The question here is at which biaxial strain in the (001) plane the volume per atom of Ti2N (I4_1/amd) reaches 12.215 Å³, within 0.050 Å³. I answered it with PET-OMat-S calculations in UPET. I could run the calculations only at the following settings: -3, -1.5, 0, +1.5 and +3 %.

At 0 %, the first calculation yielded 12.778 Å³.

It is known that stretching a crystal usually gives it more volume. Because the current value was too high, this pointed to -1.5 % as the next setting, and the run there gave 12.504 Å³.

A linear estimate from the last two results puts the target near -3.1 %. I used the closest available setting, -3 %, which gave 12.227 Å³.

Since this value lies within the tolerance, no further runs were needed, and the search took three runs in total.